**Searching crystals that contain copper for a target density**

Out of 14 crystals that contain copper, we want one whose density comes to 4.77 g/cm³, with a tolerance of 0.30 g/cm³. The density is computed with PBEsol in GPAW, one candidate after another.

We already know the mean atomic mass of all candidates. Here it is:

```
candidate	structure	mean atomic mass (u)
Cu6HS2Cl	C2	48.2
Mn2CuSn	Ama2	73.0
CuPt3	I4/mmm	162.2
K2Cu2Br3Cl3	Cm	55.1
TiCu	Pnma	55.7
Cu2Si	P4/nmm	51.7
CuS	rock salt	47.8
TaAlCuPt	F-43m	116.6
CuTe	zinc blende	95.6
CrCuS2	R3m	44.9
CuSbSe2	R-3m	85.8
TiAlCu2	P4mm	50.5
Ni4CuAgSn2	R-3m	80.5
NiCuAg	Cmcm	76.7
```

Among crystals that contain copper, a higher mean atomic mass mostly goes with a higher density, according to earlier results. That helps us decide which candidate to try.

We start with Cu6HS2Cl, which gives 5.78 g/cm³. To bring the result down, we choose CrCuS2, whose mean atomic mass of 44.9 u is lower. Its result is 4.73 g/cm³. That matches the target within the tolerance, and the search ends with this crystal.